Among 12 crystals that contain aluminium, I look for an elastic constant C11 of 190 GPa within 4 GPa. Each candidate is calculated in turn with LDA in SIESTA.

The table gives the formation energy of every candidate, as obtained in earlier calculations.

```
candidate   structure  formation energy (eV/atom)
Al2AsP          P-4m2                      -0.547
Al2AuPd       Heusler                      -0.668
AlAuTe2         I-42d                      -0.128
AlGaS3            R-3                      -1.093
Al2AsP            R3m                      -0.543
AlCdS2F        P4/mmm                      -1.452
AlGaS3            R32                      -1.089
AlNi        CsCl type                      -0.721
AlInAs2         P-4m2                      -0.358
AlAgTe2         I-42d                      -0.238
Al2CuAsTe2      I-4m2                      -0.306
Al2PN             R3m                      -0.888
```

Since earlier results for crystals that contain aluminium mostly pair a higher formation energy with a lower elastic constant C11, I use the formation energy to pick which candidate to try. A first calculation for Al2AsP (P-4m2) yields 147 GPa. The value lies below the target, so I select Al2PN, with a lower formation energy of -0.888 eV/atom. I find 176 GPa. Following a straight line through the last two results, the target should lie near a formation energy of -1.053 eV/atom. The closest remaining candidate, AlGaS3 (R32) at -1.089 eV/atom, gives 176 GPa. Since the value is too low, the next candidate should have a lower formation energy. I take AlGaS3 (R-3) (-1.093 eV/atom), which yields 177 GPa. With the result below the target, I move to AlCdS2F, whose formation energy of -1.452 eV/atom is lower. The calculation gives 186 GPa. The value agrees with 190 GPa within the tolerance, so this crystal is the answer to the search.